# Selection from crystals of space group R3 by degree of spin polarisation near the Fermi level

Calculations with PBEsol in GPAW were used to find, among 9 crystals of space group R3, one whose degree of spin polarisation near the Fermi level is 57.8 %, within 3.0 %. One candidate was calculated at a time.

For each candidate the volume per atom was known beforehand from earlier calculations, as shown in the following table.

| candidate | volume per atom (Å³) |
|---|---|
| NbCr2AlSe6 | 19.58 |
| TiFe3O6 | 9.75 |
| LaFe2RuO6 | 11.27 |
| MnRu3Ge4 | 13.83 |
| GaCo4Ge3 | 12.02 |
| Fe3SO6 | 11.68 |
| NbV2MoS6 | 16.06 |
| ScFe2BiO6 | 10.99 |
| MnCo3Sn3Pb | 16.00 |

For crystals of space group R3, a larger volume per atom has been found in earlier results to go mostly with a lower degree of spin polarisation near the Fermi level. The choice was guided by this. The search was started with Fe3SO6, which gave 74.6 %. Too high a result was obtained, and the next candidate, MnRu3Ge4, was picked for its larger volume per atom of 13.83 Å³. Its result is 3.4 %. By a linear estimate through the last two results, the target lies at a volume per atom of about 12.19 Å³. Among the remaining candidates, GaCo4Ge3 is closest, at 12.02 Å³, and gave 51.6 %. No crystal meeting the criteria was identified in three runs. A volume per atom in the range 11.68 Å³ to 12.02 Å³ is indicated by the results and by the rule used for the search, but no candidate that has not yet been tried lies in that range. The best result, 51.6 %, was obtained for GaCo4Ge3.